Which of 16 crystals that contain bismuth has a maximum zone-centre phonon frequency without LO shift of 533 cm⁻¹ within 20 cm⁻¹? To answer this, candidates were calculated one after another using PBE+D3(BJ) as implemented in the unnamed plane-wave code. The following table gives the known mean atomic mass for every candidate.

```
candidate,mean atomic mass (u)
BaBiS2F (P4/nmm),86
Bi4Te3S3 (P2/m),131
BiAsTe2Se (R3m),124
BiPTe2Se (R3m),115
Bi3SbTe6 (R-3m),151
Bi3SbS6 (R-3m),94
BiSbSe3 (C2/m),114
TaBiBr8 (P2/m),103
BiSbTe2Se (P2_1/m),133
AgBiPI (R3m),119
CdBi2 (I4/mmm),177
Bi2Te3 (R-3m),160
BiSbN2F2 (C2/c),66
LiBiBr2Cl2 (Cmmm),74
LaBiI2O2 (P4mm),106
ScBiS2O (P4/nmm),67
```

For crystals that contain bismuth, earlier calculations indicate that the maximum zone-centre phonon frequency without LO shift is mostly lower where the mean atomic mass is higher. This relation informed the order in which candidates were examined.

We began with BiSbN2F2, obtaining a maximum zone-centre phonon frequency without LO shift of 659 cm⁻¹. Being above the target, this result points to a higher mean atomic mass. Bi3SbS6, with 94 u, was therefore calculated next and gives 270 cm⁻¹. A straight line through the last two results puts the target at a mean atomic mass of about 75 u. Of the remaining candidates, LiBiBr2Cl2 comes closest (74 u), and it gives 263 cm⁻¹. The result for LiBiBr2Cl2 moved away from the target, contrary to the rule of thumb, so the mean atomic mass is evidently not the only factor. Being below the target, this result points to a lower mean atomic mass. ScBiS2O, with 67 u, was therefore calculated next and gives 526 cm⁻¹. This crystal is therefore the one sought, and the search ends here.